At which share of In replaced by Al does the Young's modulus of InP (zinc blende) equal 106.70 GPa, within 2.00 GPa? Calculations with PBEsol in SIESTA settle it. Only 0, 25, 50, 75 and 100 % can be used. Other settings are not available for runs.

At 0 %, the first calculation gives 82.78 GPa. No setting lies past the one used first. That first value was too low. The search can therefore move in one direction only. It moves to 25 %, which gives 89.42 GPa. The last two runs suggest, on a straight line, a setting of about 90 %. The nearest available one is 100 %. At 100 %, the value is 115.52 GPa. A straight line through the last two runs reaches the target at about 75 %. The nearest available setting is 75 %. It gives 105.59 GPa. This is within the tolerance. The search ends.

The runs above are summarized in the table below. They are listed in the sequence in which they were run.

<table>
<tr><th>share replaced (%)</th><th>Young's modulus (GPa)</th></tr>
<tr><td>0</td><td>82.78</td></tr>
<tr><td>25</td><td>89.42</td></tr>
<tr><td>100</td><td>115.52</td></tr>
<tr><td>75</td><td>105.59</td></tr>
</table>